The maximum zone-centre phonon frequency without LO shift of crystals of space group Pmm2: looking for a match

We search 12 crystals of space group Pmm2 for a maximum zone-centre phonon frequency without LO shift of 638.0 cm⁻¹, allowing 20.0 cm⁻¹ either way. One candidate at a time, the maximum zone-centre phonon frequency without LO shift is calculated with PET-MAD-S 1.6 in UPET 0.3.1.

The table below gives the mean nearest-neighbour distance for each candidate, taken from earlier calculations.

```
candidate   mean nearest-neighbour distance (Å)
TaVSnC                                   2.1602
In4Sb3P                                  2.6989
Sn5C3                                    2.2826
HfTa2NbSi4                               2.6256
ZnAg6Sn                                  2.8672
In2B2AsP3                                2.1827
VWSiC                                    2.2255
TlCuSeS                                  2.4083
TiTaSi2                                  2.5898
Ti2V2CN3                                 2.0640
LuTiNbAl                                 2.9103
ZrVSnC                                   2.2126
```

Earlier results show that, for crystals of space group Pmm2, the maximum zone-centre phonon frequency without LO shift is mostly lower where the mean nearest-neighbour distance is larger. This is the rule we use to pick candidates.

We begin with LuTiNbAl, which gives 286.7 cm⁻¹. The result is below the target. We therefore move to a smaller mean nearest-neighbour distance and try TlCuSeS (2.4083 Å), which gives 259.7 cm⁻¹. With TlCuSeS we ended up further from the target, contrary to the rule of thumb. Clearly mean nearest-neighbour distance does not decide everything, and we continue. We are too low, which points to a crystal with a smaller mean nearest-neighbour distance. With 2.0640 Å, Ti2V2CN3 fits, and it gives 645.8 cm⁻¹. With that, this crystal meets the target of 638.0 cm⁻¹, and no further candidates need checking.